## Finding the pressure at which CdF2 (fluorite) reaches a target density

For CdF2 (fluorite), we look for the pressure that gives a density of 6.882 g/cm³ within 0.030 g/cm³. Each run is a calculation with WC in Quantum ESPRESSO. Runs are available at 0, 3, 6, 9 and 12 GPa and at no other settings.

A first calculation is made at 6 GPa. The result is 6.681 g/cm³.

The value obtained so far is too low. Since pressure raises the density, the next run uses 12 GPa, which gives 6.952 g/cm³.

The target lies between the results at 6 GPa and 12 GPa, so the next run is made at 9 GPa, between them. It gives 6.821 g/cm³.

The results for the neighbouring settings 9 GPa and 12 GPa enclose the target of 6.882 g/cm³, but both miss the tolerance. Of the two, 9 GPa is closer, at 6.821 g/cm³. A linear fit between them suggests that the target would be met at about 10.4 GPa.